This section describes a search for the thickness of a film with (110) faces that brings the mean nearest-neighbour distance of CdS (zinc blende) to 2.505 Å, within 0.001 Å. All runs use PET-OMat-S+D3(BJ) in UPET 0.3.1. Runs can be carried out at 6.3, 10.5, 14.6 and 18.8 Å only.

An initial calculation at 14.6 Å yields 2.511 Å. Being above the target, this result calls for a second run to show the direction of change. At 6.3 Å, the value is 2.495 Å.

As the values at 6.3 Å and 14.6 Å lie on either side of the target, 10.5 Å is taken as the next setting, with the result 2.505 Å. This result is within the tolerance, and the search ends after three runs.